### Screening crystals of four elements for a given value of effective electron mass

The task is to find, among 10 crystals of four elements, a crystal whose effective electron mass lies within 0.010 mₑ of 0.117 mₑ. Candidates are calculated one after the other with PW91 in VASP. The calculations start from structures that had been relaxed beforehand with PBEsol. Earlier calculations provide the band gap for every candidate, as listed in the table.

```
candidate           band gap (eV)
TlAgGe2O6 (R-3)               0.5
Sc4GaInN6 (Pm)                1.1
AlGaIn6N8 (Cm)                0.5
Pb8Te4SeS3 (R-3m)             0.5
Si9GePb2C12 (P3m1)            1.9
YSc4InN6 (Pm)                 0.5
MgZn3Cd2O6 (R3)               0.7
MgZnSn2O6 (R3)                2.1
Cd10Te8SeS (Pm)               0.4
SrHf2PbS6 (Amm2)              1.0
```

The search is guided by earlier results for crystals of four elements, in which those with a larger band gap mostly also have a larger effective electron mass. Cd10Te8SeS is calculated first. Its effective electron mass is 0.064 mₑ. The result lies below the target. The next candidate therefore has a larger band gap: AlGaIn6N8, at 0.5 eV, which gives 0.111 mₑ. The crystal therefore meets the condition, and no further candidates need to be checked.